# A search over strain along [001] under uniaxial stress for a chosen band gap of SiO2 (rutile)

For SiO2 (rutile), the question was at which strain along [001] under uniaxial stress its band gap would equal 8.39 eV, to within 0.02 eV. Runs with PBE0@PBE in GPAW were made to answer it. These calculations were based on structures that had earlier been relaxed with PBEsol. Runs could be performed only at -3, -2, -1 and 0 %.

The search began at 0 %, which gave 8.26 eV. Since the first run was at the limit of the range and gave too low a value, every remaining candidate lay on one side of it. The following run used -1 % and returned 8.40 eV.

This met the target within the tolerance, which concluded the search. According to an interpolation between the runs, exactly 8.39 eV corresponded to about -0.93 %.